Finding a chosen mean nearest-neighbour distance among crystals of three elements

Which of 10 crystals of three elements has a mean nearest-neighbour distance of 2.0954 Å, within 0.0200 Å? The mean nearest-neighbour distance is calculated for one candidate at a time. The calculations use SevenNet-l3i5 in SevenNet.

The mean atomic mass is already available for all candidates. The table gives it.

| candidate | mean atomic mass (u) |
|---|---|
| KBiF6 (P4_2/mcm) | 45.3 |
| Hf2Al3C4 (P6_3/mmc) | 54.0 |
| Cs3LuBr6 (Fm-3m) | 105.3 |
| ScBiO3 (Pnma) | 60.4 |
| Zn3Pt3Ge2 (Pm) | 115.8 |
| Ga6PN5 (Cm) | 43.3 |
| ScGaO3 (R3c) | 32.5 |
| GaInO3 (P6_3/mmc) | 46.5 |
| ScIn3N4 (P3m1) | 55.7 |
| HfGeO4 (Cmmm) | 52.5 |

Among crystals of three elements, a higher mean atomic mass mostly goes with a larger mean nearest-neighbour distance. Earlier results show this. We use it to pick the next candidate.

The first candidate is Ga6PN5. Its mean nearest-neighbour distance comes out at 1.9955 Å.

The value falls short. So the search moves to a higher mean atomic mass. Next is Hf2Al3C4, with 54.0 u. It yields 2.1048 Å.

The value lies within the tolerance. The crystal we wanted has been found.